# GaIn5As6 (P-4m2): pressure required for a target lattice parameter a

The pressure is sought at which GaIn5As6 (P-4m2) has a lattice parameter a of 4.2263 Å, within 0.0020 Å, using calculations with SCAN in VASP. Calculations are available only at 0, 0.5, 1 and 1.5 GPa.

A first calculation at 0 GPa gives 4.2578 Å. Since pressure usually shortens the lattice parameters and the present value is too high, 0.5 GPa is the natural next setting. It yields 4.2470 Å. Drawn through the last two runs, a straight line meets the target at about 1.46 GPa. The next run is at 1.5 GPa, the nearest setting, and gives 4.2253 Å. This falls within the tolerance, which concludes the search.